This section shows how the thickness of a film with (111) faces needed for a density of states near the Fermi level of 1.859 states/eV per atom in Ni (fcc) can be found by calculation. We accept a deviation of 0.008 states/eV per atom and use PBEsol in VASP. In the present case, a calculation can be run at 4, 6, 8 and 10 Å only.

We begin at 4 Å and obtain 1.889 states/eV per atom.

Since the first run sat at the edge of the available settings and its value was too high, the remaining settings all lie on one side. Of these, 8 Å is tried next and gives 1.777 states/eV per atom.

The runs at 4 Å and 8 Å lie on either side of the target. We therefore choose 6 Å, which lies between them, and obtain 1.859 states/eV per atom.

This is within the tolerance of the target, so the search ends here after three runs.

For reference, every run from the preceding steps is collected in the following table, in the order of execution.

| thickness (Å) | DOS within 0.2 eV of the Fermi level (states/eV per atom) |
|---|---|
| 4 | 1.889 |
| 8 | 1.777 |
| 6 | 1.859 |